Finding the biaxial strain in the (0001) plane at which Co7Ir (P-6m2) reaches a target density

The question is at which biaxial strain in the (0001) plane the density of Co7Ir (P-6m2) reaches 11.491 g/cm³, within 0.050 g/cm³. We answer it with PBEsol calculations in Quantum ESPRESSO 7.5. The available runs are at -1.5, 0, +1.5 and +3 % only.

The first run, at +1.5 %, gives 11.106 g/cm³.

So far the result is too low. The physics helps here: stretching a crystal usually lowers its density. Following that, we run -1.5 % and obtain 11.589 g/cm³.

Since -1.5 % and +1.5 % bracket the target, the next run is at 0 %, between them: 11.341 g/cm³.

Between -1.5 % and 0 %, which are neighbours, the result passes through 11.491 g/cm³. Still, neither run is within the tolerance. We report -1.5 % as the closest, at 11.589 g/cm³. A straight line between the two points gives about -0.9 % for the target.